**Screening crystals that contain silicon for a target mean nearest-neighbour distance**

We are looking for a crystal among 10 crystals that contain silicon whose mean nearest-neighbour distance is 2.391 Å, to within 0.030 Å. Each candidate is calculated with TPSS in VASP, one after the other.

The mean atomic mass is already known for each candidate and is listed in the table below.

| candidate | mean atomic mass (u) |
|---|---|
| SiC3 (R3m) | 16.0 |
| Si7C (P-43m) | 26.1 |
| Si3GeC2 (P6_3mc) | 30.2 |
| Si5Ge (I-4m2) | 35.5 |
| Si3Sn (P3m1) | 50.7 |
| SiC (Cm) | 20.0 |
| SnSiO4 (Imm2) | 35.1 |
| NiPd3Si2Ge2 (Pm) | 72.4 |
| SiC (wurtzite) | 20.0 |
| Y2SiGeO7 (Cm) | 35.5 |

For crystals that contain silicon, previous results suggest that the mean atomic mass and the mean nearest-neighbour distance tend to rise together: a higher mean atomic mass mostly means a larger mean nearest-neighbour distance. The search makes use of this. The first candidate is SiC (Cm), and its mean nearest-neighbour distance comes out as 1.824 Å. The result is below the target, which points to a crystal with a higher mean atomic mass. Next is Si3Sn (50.7 u), giving 2.426 Å. Too high. We therefore moved to a lower mean atomic mass and took Si5Ge, with 35.5 u. It yields 2.372 Å. This crystal meets the target within the tolerance, so no further candidates were needed after three runs.